At which shear strain between [11-20] and [1-100] does the minimum direct gap of Zn2TeSe (P3m1) come to 0.36 eV? The answer is found by calculations with PBE in VASP 6.6.1. A deviation of up to 0.01 eV is accepted. The available settings are limited to 0, +1.5, +3 and +4.5 %.

The first run is at 0 %. It gives 0.44 eV. The first run used the setting at one end of the range, and its value is too high. Only settings on one side of it remain. The next run uses +3 %. It gives 0.36 eV. The result is close enough to the target. The search finishes after two runs.